# Finding the pressure at which Sb4Te3Se3 (C2/m) has the desired lattice parameter c

The aim is to find the pressure at which the lattice parameter c of Sb4Te3Se3 (C2/m) comes to 7.007 Å, within 0.010 Å. Calculations with PBE+D3(BJ) in VASP are used for this. Runs may be made at 0, 1.5, 3 and 6 GPa. No other settings are possible.

The initial run at 0 GPa gives a value of 7.128 Å. It is known that pressure usually shortens the lattice parameters. With the current value too high, this points to 3 GPa as the next setting, which gives 7.004 Å. The result lies within the tolerance of the target value, so the search is complete after two runs.